We search for the biaxial strain in the (111) plane that brings the refractive index of SiGe3C4 (P-43m) to 2.85, allowing 0.01, using PBEsol in Quantum ESPRESSO. The available runs cover -3, -1.5, 0, +1.5 and +3 % and no other settings.

The first run, at 0 %, gives 2.79. This is too low, and one run does not show which way to go. A second run at +1.5 % gives 2.82. The straight line through the last two results meets the target at roughly +3.0 %. Running at the nearest setting, +3 %, gives 2.85. This meets the target: at +3 % the value is 2.85, after three runs.